## Biaxial strain in the (0001) plane needed for a chosen density in MoTe2 (P6_3/mmc)

I look for the biaxial strain in the (0001) plane that gives MoTe2 (P6_3/mmc) a density of 7.575 g/cm³, within 0.010 g/cm³. Method: rev-vdW-DF2, run in Quantum ESPRESSO. Runs are possible at -0.75, 0, +0.75 and +1.5 % only.

First run, at +0.75 %: 7.498 g/cm³.

I need to correct a value that is too low. Given that stretching a crystal usually lowers its density, the setting to try is 0 %. It yields 7.575 g/cm³. That is within the tolerance, so I stop here.